### Selecting from films with (11-20) faces a crystal of given ionisation energy

Which of 13 films with (11-20) faces attains an ionisation energy of 5.9 eV, within a tolerance of 0.1 eV? Candidates are calculated in turn, at the PBE level in VASP. Structural relaxation had been carried out in advance with r2SCAN. For each candidate the band gap has been computed before, and the results are set out here.

```
candidate          crystal structure             film  band gap (eV)
GeSnTeSe(11-20)                  R3m            4.2 Å          0.909
CdSe(11-20)                 wurtzite            8.6 Å          1.576
Si3Ge2Sn(11-20)                 P3m1  8.1 Å, H-capped          1.210
BaNa2S2(11-20)                 P-3m1           13.6 Å          2.485
InP(11-20)                  wurtzite            8.3 Å          1.498
CdZnS2(11-20)                    R3m            5.9 Å          2.037
Zr2HfS6(11-20)                 P-3m1            4.7 Å          0.389
AlGaIn3Sb5(11-20)                R3m            6.8 Å          0.227
KClO3(11-20)                     R3m            5.7 Å          5.502
Al2PN(11-20)                    P3m1            3.5 Å          2.720
ScAlO3(11-20)                    R3c            7.6 Å          3.716
MgCdSeS(11-20)                  P3m1            4.2 Å          2.790
CdHClO(11-20)                 P6_3mc            9.1 Å          2.928
```

Earlier results for films with (11-20) faces show that those with a larger band gap mostly have a higher ionisation energy, and this guides the choice of candidate.

1. The first candidate is MgCdSeS(11-20), whose ionisation energy comes out at 6.3 eV.
2. The next candidate, CdZnS2(11-20), has a smaller band gap, namely 2.037 eV, since the last result was too high. Its value is 5.9 eV.

The target of 5.9 eV is matched to within the tolerance, and the search among the crystals stops here.